For Si5SnC6 (Cm), the biaxial strain in the (001) plane is adjusted until the calculated volume per atom lies within 0.030 Å³ of 11.184 Å³. All runs use GFN1-xTB in tblite 0.8.0. Runs can be performed at -3, -2, -1 and 0 %, and at no other setting.

Run 1: at -3 %, result 10.999 Å³. The current result is too low, and stretching a crystal usually gives it more volume. The search therefore moves to -1 %. Result: 11.348 Å³. A straight line through the two most recent runs puts the target at roughly -1.9 %. The next run uses -2 %, the closest possible setting, and yields 11.172 Å³. The result lies within the tolerance, so the search ends here.